This search goes through 14 crystals of two elements for a minimum direct gap of 1.71 eV, within 0.08 eV. revTPSS calculations in VASP treat one candidate at a time. The crystal structures were relaxed beforehand with PBE+D3(BJ).

For every candidate the mean atomic mass is known in advance:

```
candidate	mean atomic mass (u)
Sb2S3 (R-3m)	68
GaS (P6_3mc)	51
Sb2Se3 (Pnma)	96
ZrCl4 (P2/c)	47
GaS (R3m)	51
HfSe2 (CdI2 type)	112
Nb2O5 (P2_1/m)	38
FeSe2 (Pnnm)	71
PtO2 (CdI2 type)	76
SnSe2 (CdI2 type)	92
MoSe2 (P6_3/mmc)	85
MoSe2 (R3m)	85
WSe2 (P6_3/mmc)	114
HfS2 (CdI2 type)	81
```

Among crystals of two elements, a higher mean atomic mass has mostly gone with a smaller minimum direct gap in earlier results. The choice follows this trend. First: FeSe2. Result: 1.09 eV. The result falls short of the target, so a crystal with a lower mean atomic mass follows. GaS (R3m), with 51 u, gives 1.73 eV. The result lies within the tolerance, so this is the crystal being sought.